## Searching among crystals that contain nickel for a target net spin moment per atom

Among 12 crystals that contain nickel, we look for a net spin moment per atom of 0.27 μB, allowing a tolerance of 0.05 μB. The net spin moment per atom is computed with PBE in VASP 6.6.1, one candidate at a time. The volume per atom of each candidate is known from earlier calculations and is listed in the following table.

| candidate | structure | volume per atom (Å³) |
|---|---|---|
| Mg10Ni3Rh | P6_3/mmc | 17.98 |
| TiAl2Ni | Heusler | 14.19 |
| FeCoNi | Pmm2 | 11.14 |
| AlFeNiRu | F-43m | 12.71 |
| GaNi2Ge3 | C222_1 | 15.04 |
| Y2MnNiO6 | P-6m2 | 12.46 |
| Ti2Ta2Ni2B | I-4m2 | 14.10 |
| Zr4CoNi2P8 | P-4m2 | 15.20 |
| V5Ga18Ni3 | Cm | 15.91 |
| LaYNi10 | Pmmm | 13.87 |
| MnFeNi2PdPt3 | Amm2 | 13.84 |
| Al2CoNi | Cmcm | 11.89 |

For crystals that contain nickel, earlier results indicate that the net spin moment per atom is mostly smaller when the volume per atom is larger. The search makes use of this.

The search begins with AlFeNiRu. Its net spin moment per atom is 1.02 μB.

The value exceeds the target, so we turn to a larger volume per atom and calculate Zr4CoNi2P8 (15.20 Å³), which yields 0.07 μB.

The last two results define a straight line that reaches the target at a volume per atom of about 14.68 Å³. The nearest candidate still available is GaNi2Ge3, with 15.04 Å³, and its result is 0.00 μB.

With GaNi2Ge3, the value moves away from the target rather than toward it, showing that the volume per atom is not the only factor. The search goes on. Since the result is too low, the next candidate should have a smaller volume per atom. We choose Ti2Ta2Ni2B, with 14.10 Å³, and obtain 0.00 μB.

Since the result is too low, the next candidate should have a smaller volume per atom. We choose MnFeNi2PdPt3, with 13.84 Å³, and obtain 1.20 μB.

This is too high, so a crystal with a larger volume per atom comes next: LaYNi10, whose volume per atom is 13.87 Å³. It gives 0.25 μB.

This value agrees with the target of 0.27 μB within the tolerance, so this crystal is the one looked for.